## Dependence of the volume per atom of Pd2Si (P6_3/mmc) on pressure

For Pd2Si (P6_3/mmc), the pressure yielding a volume per atom of 13.798 Å³ to within 0.020 Å³ is sought. PBEsol calculations with GPAW are used for this purpose. No settings other than 0, 1.5, 3, 4.5 and 6 GPa were available for the calculations.

The search is started at 0 GPa, where 13.896 Å³ is obtained. The current value was too high. Given that pressure lowers the volume per atom, a run at 1.5 GPa was carried out, and 13.790 Å³ was found. The target of 13.798 Å³ is thus met within the tolerance, and no further runs were required. If the runs are interpolated, exactly 13.798 Å³ is reached at about 1.39 GPa.